Selecting from crystals that contain iodine by band gap

We have 15 crystals that contain iodine and want one with a band gap of 1.201 eV, give or take 0.100 eV. The band gap is obtained from PBE+D3(BJ) calculations in VASP 6.6.1, for one candidate after another.

We already have the volume per atom for each candidate from previous calculations:

| candidate | structure | volume per atom (Å³) |
|---|---|---|
| LaCeTeI2 | R3m | 36.44 |
| CdI2 | P3m1 | 35.41 |
| BiTeI | P6_3mc | 37.22 |
| IrAsI | P3m1 | 22.22 |
| SbAsSeSI2 | Pm | 28.59 |
| IO3 | P-1 | 14.01 |
| CuHgI4 | P-4m2 | 35.40 |
| AsI3 | R-3 | 36.20 |
| YI3 | P-31m | 41.22 |
| HgICl | P-4m2 | 33.97 |
| BaI2 | Pnma | 41.17 |
| NbBiP2I2 | P2/m | 27.38 |
| VAlAs2I2 | Cm | 26.00 |
| Pb2I3Br | P3m1 | 40.26 |
| KYI2F2 | R3m | 27.09 |

We choose with a rule drawn from earlier results for crystals that contain iodine: a larger volume per atom mostly means a larger band gap.

For the first candidate, HgICl, the calculation gives 0.741 eV.

Since this falls short, we choose a candidate with a larger volume per atom, namely BiTeI (37.22 Å³). Its result is 1.158 eV.

So this crystal is the answer, matching 1.201 eV closely enough.